**A crystal with a set electron affinity, sought among films that contain gallium**

The task is to find, among 9 films that contain gallium, a crystal whose electron affinity is 4.83 eV, with a tolerance of 0.05 eV. Each candidate is calculated in turn using PBE in Quantum ESPRESSO 7.5. Previous calculations provide the band gap of each candidate, and the table below gathers them together.

| candidate | crystal structure | film | band gap (eV) |
|---|---|---|---|
| Ga4CdAs4Se(11-20) | R3m | 6.2 Å | 0.6 |
| Ga2SbP(11-20) | P3m1 | 8.3 Å | 1.1 |
| Sc3Al2GaN6(11-20) | – | 9 Å, Ga at the surface | 1.0 |
| GaAlN2(100) | Pca2_1 | 5.5 Å | 2.2 |
| AlGa2InAs4(11-20) | R3m | 4.1 Å | 1.7 |
| Ga2PN(11-20) | P3m1 | 5.3 Å | 1.0 |
| Al3Ga2SbAs4(11-20) | R3m | 6.2 Å | 0.3 |
| AlGaPN(11-20) | P3m1 | 10.6 Å | 0.4 |
| AlGa4SbAs4(100) | Imm2 | 8.3 Å | 0.8 |

Among films that contain gallium, a larger band gap has mostly gone together with a smaller electron affinity in earlier results, and this is used to choose among the candidates.

The first candidate is GaAlN2(100), whose electron affinity comes out as 3.46 eV. The result is below the target. We therefore move to a smaller band gap and take AlGa4SbAs4(100) (0.8 eV), which gives 3.98 eV. Since the value falls short of the target, the next candidate should have a smaller band gap. This is Al3Ga2SbAs4(11-20), at 0.3 eV, which yields 4.83 eV. This is the crystal that was sought, so the search stops after three runs.